This section searches 14 crystals that contain selenium for a crystal with a density of 2.743 g/cm³, to within 0.200 g/cm³. Each candidate in turn is calculated in VASP with r2SCAN+D3(BJ). The table below lists the mean atomic mass of each candidate, which is already known.

| candidate | structure | mean atomic mass (u) |
|---|---|---|
| Ta2W2TeSe7 | Cm | 117 |
| W3MoTe2Se6 | Pm | 115 |
| Nb2WMoSe8 | Pmm2 | 91 |
| Ta2W2Se7S | Pm | 110 |
| WMo3Te5Se3 | Pm | 112 |
| CuSbP2Se6 | C2 | 72 |
| ZnSe | NiAs type | 72 |
| WSe3 | P4/ncc | 105 |
| TiPtSe3S | P3m1 | 85 |
| CuSe | Cmcm | 71 |
| PtTeSe | P6_3mc | 134 |
| HfPt2TeSeS4 | Cm | 100 |
| Mo2Se3S | P-3m1 | 77 |
| H3Se2C4NO | P-1 | 22 |

For crystals that contain selenium, earlier results link a higher mean atomic mass to a higher density in most cases. The choice of the next candidate follows this rule.

The first candidate is WMo3Te5Se3, whose density comes out at 7.814 g/cm³. With the last value too high, H3Se2C4NO is taken next, as its mean atomic mass (22 u) is lower. The calculation yields 2.787 g/cm³. This crystal is the one sought, and the search ends after two runs.